## A screen of crystals that contain phosphorus by band gap

The goal was to find, among 14 crystals that contain phosphorus, a crystal with a band gap of 1.6 eV, give or take 0.1 eV. Candidates were calculated one by one with r2SCAN+D3(BJ) in VASP. The calculations started from structures that had already been relaxed with PBE.

Before the search, the mean atomic mass was on hand for all candidates:

```json
[
  {"candidate": "Ga3As2P (P3m1)", "mean atomic mass (u)": 65.00},
  {"candidate": "In3AsP2 (Cm)", "mean atomic mass (u)": 80.22},
  {"candidate": "AlInAsP (Pmm2)", "mean atomic mass (u)": 61.92},
  {"candidate": "AlInSbP (P3m1)", "mean atomic mass (u)": 73.63},
  {"candidate": "Al3InSb2P2 (Pm)", "mean atomic mass (u)": 62.65},
  {"candidate": "Al7InP4N4 (Cm)", "mean atomic mass (u)": 30.23},
  {"candidate": "In3As2P (Imm2)", "mean atomic mass (u)": 87.55},
  {"candidate": "AlIn3AsP3 (Pmmm)", "mean atomic mass (u)": 67.41},
  {"candidate": "Al4SbAsP2 (R3m)", "mean atomic mass (u)": 45.82},
  {"candidate": "In6SbAs4P (Cm)", "mean atomic mass (u)": 95.11},
  {"candidate": "Al2InAsP2 (Cm)", "mean atomic mass (u)": 50.94},
  {"candidate": "K8Sb5P (Cm)", "mean atomic mass (u)": 68.04},
  {"candidate": "LiBeP (P4/nmm)", "mean atomic mass (u)": 15.64},
  {"candidate": "ZnPbSbP (Pmm2)", "mean atomic mass (u)": 106.33}
]
```

Among crystals that contain phosphorus, a higher mean atomic mass had mostly gone together with a smaller band gap in earlier results. The search made use of this.

The search began with In3AsP2, which gave 0.5 eV. The value was too low, pointing to a lower mean atomic mass. The next candidate, Al7InP4N4 with 30.23 u, gave 0.7 eV. The result fell short, so a crystal with a lower mean atomic mass came next. LiBeP, at 15.64 u, gave 1.6 eV. That was close enough to 1.6 eV, so this crystal was the one the search had been looking for. It took three runs.